Finding the biaxial strain in the (0001) plane that gives KBrO3 (R3m) the wanted effective hole mass

This entry tracks the search for the biaxial strain in the (0001) plane that brings the effective hole mass of KBrO3 (R3m) to 1.75 mₑ, within 0.02 mₑ, using PBE calculations in VASP. Runs exist for -3, -2, -1 and 0 % and for no other settings.

At 0 %, the first result is 1.91 mₑ. An extreme setting was tried first. The value there is too high. Only one direction is left open. Setting -2 % is run next. It yields 1.62 mₑ. From the last two runs, a linear estimate gives roughly -1.1 %. The next run is at -1 %, the nearest available, and gives 1.74 mₑ. It is within the tolerance, so the search is done after three runs.

Here are all the runs described above, in the order they were made.

```
strain (%)  hole mass (mₑ)
0                     1.91
-2                    1.62
-1                    1.74
```